# Matching a wanted band gap within a set of crystals that contain indium

Among 11 crystals that contain indium, one was sought whose band gap came to 1.2 eV, to within 0.1 eV. The candidates were calculated one by one with PBEsol, using CP2K 2026.2. Relaxation of the crystal structures had been carried out earlier, with r2SCAN.

The table below lists the mean atomic mass of the candidates, which was known before the search began.

| candidate | mean atomic mass (u) |
|---|---|
| InN (rock salt) | 64.41 |
| Al3In5N8 (C2/m) | 47.94 |
| YSc2In2N5 (Imm2) | 47.85 |
| ScAl2InN4 (P2/m) | 33.72 |
| In2O3 (Pbcn) | 55.53 |
| In3Ru2Pb (Fmmm) | 125.63 |
| In5AsP3N (Imm2) | 75.60 |
| GaIn5N6 (R3) | 60.66 |
| YSc2In2N5 (C2/m) | 47.85 |
| Rb2InAgCl6 (Fm-3m) | 60.63 |
| LuYIn2O6 (Imm2) | 58.95 |

Previous results had indicated that, among crystals that contain indium, a higher mean atomic mass usually meant a smaller band gap, and candidates were chosen with this in view.

A first calculation, for In3Ru2Pb, gave a band gap of 0.0 eV. Since the result was too low, the search moved to In5AsP3N, a crystal with a lower mean atomic mass of 75.60 u. Its value was 0.0 eV. The value lay below the target. The next candidate therefore had a lower mean atomic mass: ScAl2InN4, with 33.72 u, which gave 1.8 eV. As the value was above the target, In2O3 was calculated next, having a higher mean atomic mass, 55.53 u. It gave 0.8 eV. As the value was below the target, YSc2In2N5 (Imm2) was calculated next, having a lower mean atomic mass, 47.85 u. It gave 1.2 eV. This met the target: YSc2In2N5 (Imm2) gave 1.2 eV, and no further candidates were needed.